The search determines the pressure at which the minimum direct gap of HfSnO4 (R-3m) reaches 3.199 eV to within 0.005 eV, using MS2 calculations in VASP 6.6.1. Structures had previously been relaxed with PBEsol. Values exist only at 0, 2.5, 5 and 7.5 GPa, with no intermediate settings.

A first calculation at 0 GPa yields 3.129 eV. Since the result at the extreme setting was already too low, the search continues on the one remaining side with 2.5 GPa, which gives 3.165 eV.

By a straight line through the two latest runs, the target lies at about 4.9 GPa, so 5 GPa is next, giving 3.201 eV. This meets the target within the tolerance and concludes the search.